# In-plane stress of BeSO4 (I-4) and the biaxial strain in the (001) plane required for a given value

Which biaxial strain in the (001) plane gives BeSO4 (I-4) an in-plane stress of 0.61 GPa, to a tolerance of 0.09 GPa? Runs with PBEsol in Quantum ESPRESSO 7.5 settle the question. Only the settings -2, -1, +1 and +2 % may be used for the runs.

Starting at −1 %, one obtains −0.46 GPa. The value so far is too low. Since more stretching needs more tensile stress, the next setting is +1 %, which gives 0.45 GPa. Further along in the same direction, at +2 %, the result is 0.89 GPa. Between the adjacent settings +1 % and +2 % the result passes through the target of 0.61 GPa, but neither value is within the tolerance. The best available is +1 %, at 0.45 GPa. By linear interpolation the target would be reached at about +1.4 %.